The question here is what strain along [100] under uniaxial stress brings the minimum direct gap of Ge3SnO8 (C2/m) to 2.006 eV, to within 0.006 eV. Calculations with r2SCAN in VASP answer it. For this check, the available settings are -2, -1, 0, +1 and +2 %, so the answer has to come from one of those.

The first calculation, at −2 %, gives 2.127 eV.

First run: an extreme setting, and the value is too high. There is nothing further out in that direction, so the search moves the other way. −1 % gives 2.074 eV.

The last two runs, joined by a straight line, hit the target at roughly +0.3 %. 0 % is the nearest setting I can use, and it gives 2.037 eV.

A linear estimate gives about +0.8 %. The closest available setting is +1 %, with 2.010 eV.

That is within the tolerance, so the search stops here.